The question is at which shear strain between [1-100] and [11-20] the mean nearest-neighbour distance of AlGaSbAs (R3m) reaches 2.511 Å. A tolerance of 0.001 Å is allowed. Calculations with PBEsol in GPAW 26.7.0 answer it. Only the following settings can be computed: 0, +1.5, +3 and +4.5 %.

At 0 %, the first run yields 2.514 Å.

An extreme setting was tried first. The value there is too high. Only one direction is left open. Setting +1.5 % is run next. It yields 2.511 Å.

This is within the tolerance. The search ends.